Using PBEsol in VASP 6.6.1, we calculate the density of 11 crystals that contain niobium one after another until one reaches 5.713 g/cm³ within 0.200 g/cm³.

Each candidate's mean atomic mass, known in advance, appears in the table below.

```
candidate   structure  mean atomic mass (u)
NbMn2FeO6          R3                  35.5
Mg2NbO3         P-3m1                  31.6
ScNbGe4          I422                  71.4
Nb5Te2S2         C2/m                  87.1
Ba3ZrNb2O9     P4/mmm                  55.5
Nb3Pt4         I4/mmm                 151.3
Ta2NbRuO8        Cmmm                  57.0
Cs2TaNbO6        Pmm2                  63.6
NbSi4C5          P3m1                  26.5
TiNbW2O8         Pmmm                  53.0
HfTiNb2N4        P2/m                  58.5
```

Earlier results for crystals that contain niobium show that those with a higher mean atomic mass mostly have a higher density, and this trend guides the choice among the candidates.

The search begins with Cs2TaNbO6, which yields 5.963 g/cm³.

To bring the value down, we select HfTiNb2N4, whose mean atomic mass of 58.5 u is lower, and obtain 9.317 g/cm³.

Contrary to the rule of thumb, HfTiNb2N4 lands further from the target, which shows that mean atomic mass is not all that counts. The search goes on. Being above the target, this points to a crystal with a lower mean atomic mass, and NbSi4C5, at 26.5 u, yields 3.979 g/cm³.

The straight line through the last two results meets the target at a mean atomic mass of about 36.9 u, so NbMn2FeO6, with 35.5 u, comes next. It gives 5.689 g/cm³.

The result identifies this crystal as the one sought.